Target: a mean nearest-neighbour distance of 2.852 Å for MgGe2SnSb4 (Cm), within 0.001 Å. The setting varied is strain along [010] under uniaxial stress, and each run uses r2SCAN in VASP 6.6.1. Calculations are restricted to -3, -1.5, 0, +1.5 and +3 %, with no values in between.

First run: 2.859 Å at 0 %.

This is too high, and one run does not show which way to move, so a second run is made at -3 %. It gives 2.866 Å.

A straight line through the last two runs reaches the target at about +3.0 %. The nearest available setting is +3 %, which gives 2.840 Å.

The target lies between the results at 0 % and +3 %, so the next run is at +1.5 %, between them. It gives 2.851 Å.

The result is close enough to the target, and no further runs are needed.

Each run mentioned above appears in the following table, earliest first.

```
strain (%),mean nearest-neighbour distance (Å)
0,2.859
-3,2.866
3,2.840
1.5,2.851
```